## Which of the point defects in crystals that contain nitrogen has the wanted substitution energy

To find which of 16 point defects in crystals that contain nitrogen had a substitution energy of 1.765 eV (tolerance 0.300 eV), I calculated the substitution energy candidate by candidate using UPET with PET-OMat-S. The table below lists the change in volume per atom of each candidate, taken from earlier calculations.

| candidate | crystal structure | defect | change in volume (%) |
|---|---|---|---|
| YSc4InN6 | C2/m | Hf-doped, cell of 36 atoms | 0.121 |
| CrMoN2 | P6_3/mmc | Sn-doped, cell of 32 atoms | 1.583 |
| Al3GaIn2N6 | P3m1 | Si-doped, cell of 36 atoms | -0.727 |
| ScN | rock salt | Y-doped, cell of 54 atoms | 1.061 |
| Ta5NbN6 | Cm | Zr-doped, cell of 24 atoms | 1.068 |
| YAlInN3 | P3m1 | Zn-doped, cell of 54 atoms | 0.676 |
| Zr2CN | R-3m | Si-doped, cell of 32 atoms | 2.903 |
| ZrTi3N4 | Pm-3m | Pb-doped, cell of 32 atoms | 2.045 |
| Ga2InN3 | Cm | Cd-doped, cell of 24 atoms | 0.268 |
| AlBN2 | P-4m2 | Zn-doped, cell of 32 atoms | 0.670 |
| Hf3N4 | Fd-3m | Bi-doped, cell of 28 atoms | 2.347 |
| Y2ScInN4 | I-4m2 | Hg-doped, cell of 32 atoms | 0.789 |
| GaN | zinc blende | Sb-doped, cell of 32 atoms | 3.608 |
| AlN | zinc blende | In-doped, cell of 54 atoms | 1.638 |
| TiCrN2 | R-3m | Ta-doped, cell of 28 atoms | 1.077 |
| Li2PNO2 | Cmc2_1 | Si-doped, cell of 36 atoms | 1.997 |

Earlier results for point defects in crystals that contain nitrogen showed that those with a larger change in volume per atom mostly had a higher substitution energy, so I used that to guide the choice.

The search began with Zn-doped AlBN2, for which I got 3.543 eV. That was too high, so I took a crystal with a smaller change in volume per atom next: Hf-doped YSc4InN6, with a change in volume per atom of 0.121 %. It gave -0.325 eV. Joining the last two results with a straight line gave about 0.418 % for the change in volume per atom needed. I picked Cd-doped Ga2InN3 (0.268 %), the nearest one left, and got 1.805 eV. Since that was close enough to 1.765 eV, this crystal was the one sought.